We want the biaxial strain in the (0001) plane at which SiPbP2 (R3m) has a density of 4.78 g/cm³, with a tolerance of 0.01 g/cm³. Each run is a PBE+D3(BJ) calculation in ABINIT. Only the following settings can be used in a run: -1.6, -0.8, 0, +0.8 and +1.6 %.

We start at -0.8 %. The result is 4.92 g/cm³. At this point the result is too high. It is known that stretching a crystal usually lowers its density. Applying this, the next setting is 0 %, and the run gives 4.85 g/cm³. A straight line through the last two runs reaches the target at about +0.80 %. The nearest available setting is +0.8 %, and it gives 4.78 g/cm³. The result meets the target of 4.78 g/cm³ within the tolerance. The search stops here.